**Choosing the strain along [0001] under uniaxial stress that gives Al3Sb2As (P3m1) a wanted transverse strain**

The question here is at which strain along [0001] under uniaxial stress the transverse strain of Al3Sb2As (P3m1) reaches -0.3 %, within 0.1 %, and we answer it with PBEsol calculations in Quantum ESPRESSO. Now, runs can be done at -3, -1.5, +1.5 and +3 %, but not at any other setting.

The first run is at +3 %, and it comes out at -0.6 %. The value so far is too low, and since a crystal that is stretched in one direction usually shrinks across it, the next setting to try is -1.5 %, which gives 0.3 %.

Drawing a straight line through the last two points puts the target near +1.5 %, so we go to +1.5 %, the closest available setting, and get -0.3 %. That is within the tolerance of the target, so the search stops here.

Here are all of those runs again, listed in the order we did them.

| strain (%) | transverse strain (%) |
|---|---|
| 3 | -0.6 |
| -1.5 | 0.3 |
| 1.5 | -0.3 |